A crystal with a set effective hole mass among crystals that contain aluminium

One at a time, 11 crystals that contain aluminium are calculated with RPBE in GPAW 26.7.0 until one reaches an effective hole mass of 0.24 mₑ, within 0.06 mₑ. Structures come from a prior relaxation with PBE.

For each candidate, the minimum direct gap from earlier calculations is as follows:

```
candidate	minimum direct gap (eV)
Al3GaS6 (R3)	2.2
Al4GaAs5 (I-4)	1.6
Al2GaAsP2 (Cm)	1.7
Li2Al2SiGe3O12 (P1)	3.9
YScAlInN4 (Cm)	1.7
AlGaInP3 (Cm)	1.6
Al3AsP2 (Pmn2_1)	1.4
Sc3Al3Ga2N8 (P3m1)	2.7
Al4GaSb5 (I-4)	1.0
LuAlBi2O6 (R3)	3.2
ScAl2BiO6 (R3)	3.1
```

Earlier results for crystals that contain aluminium show that a larger minimum direct gap mostly goes with a larger effective hole mass. This guides the choice.

1. For Al3GaS6, the first candidate, the effective hole mass comes out as 0.67 mₑ.
2. This is too high, so the next candidate has a smaller minimum direct gap: Al2GaAsP2, at 1.7 eV. It gives 0.32 mₑ.
3. Since the result lies above the target, Al4GaAs5 comes next, with a smaller minimum direct gap of 1.6 eV. Its value is 0.21 mₑ.

This is the crystal the search was looking for.